Calculations with r2SCAN in GPAW 26.7.0 were used to find the biaxial strain in the (110) plane at which NaMnBi (P4/nmm) attains a density of 6.06 g/cm³, within 0.01 g/cm³. No settings other than -1.5, -0.75, 0, +0.75 and +1.5 % can be used in the calculations.

Initially, a value of 6.00 g/cm³ was obtained at +0.75 %. The result up to this point was too low. This, together with the fact that stretching a crystal usually lowers its density, led to -0.75 % being calculated next, and 6.12 g/cm³ was obtained. A linear estimate from the last two runs places the target near 0.00 %. The run was made at 0 %, the closest setting available, and gave 6.06 g/cm³. As this falls within the tolerance, no further settings were examined.